We determine at what biaxial strain in the (110) plane the mean nearest-neighbour distance of Sr3Fe2O6 (I4/mmm) comes to 2.070 Å within a tolerance of 0.003 Å. The calculations are carried out with rigid-ion Morse in LAMMPS. The setup permits computations at -2.4, -1.2, 0, +1.2 and +2.4 %, and no further settings are included in the series.

The first run, at 0 %, gives 2.097 Å. As the current result is too high and stretching a crystal usually moves its atoms apart, the search continues on the side this indicates, with -1.2 %. That run gives 2.083 Å.

Fitting a straight line to the last two results suggests a setting of about -2.3 %. The run at -2.4 %, which is closest to this estimate, gives 2.070 Å. Since this falls inside the tolerance, the search ends, after three runs in total.

For reference, all runs are summarized below in the order in which they were made.

```
strain (%)  mean nearest-neighbour distance (Å)
0                                         2.097
-1.2                                      2.083
-2.4                                      2.070
```